Which of these 16 crystals of three elements has a maximum zone-centre phonon frequency without LO shift of 391 cm⁻¹, give or take 20 cm⁻¹? We go through them one by one, computing the maximum zone-centre phonon frequency without LO shift with PET-OMat-S in UPET 0.3.1.

Here is the mean atomic mass for each candidate, known before we start:

| candidate | structure | mean atomic mass (u) |
|---|---|---|
| SiGe3Sn2 | Cm | 80.6 |
| TiNbS4 | I4_1/a | 44.8 |
| CoNi2Ge6 | Immm | 68.0 |
| ZrCuPb | P6_3/mmc | 120.7 |
| CuSbTe2 | R-3m | 110.1 |
| FeCoNi2 | P-3m1 | 58.0 |
| Mg4MnN4 | P-43m | 23.1 |
| Ga7SbAs6 | I-4m2 | 75.7 |
| ZrCrN2 | P-6 | 42.8 |
| TaNbP2 | Pmc2_1 | 84.0 |
| Ca3SeC | Pm-3m | 42.2 |
| NbSiC2 | R3m | 36.3 |
| Ni2Cu3Ag3 | P-6m2 | 79.0 |
| Mg3Cu3Bi4 | P-43m | 109.9 |
| TiCrSb2 | P-3m1 | 85.8 |
| Zn3Ni3Ge2 | Pm | 64.7 |

Among earlier results for crystals of three elements, those with a higher mean atomic mass mostly have a lower maximum zone-centre phonon frequency without LO shift, so that is what guides the choice here.

Our first pick is FeCoNi2. It comes out at 286 cm⁻¹. We're below the target, so we pick Ca3SeC, whose mean atomic mass of 42.2 u is lower. That gives 374 cm⁻¹. So the search stops here, since this crystal is the one we were after, found after two runs.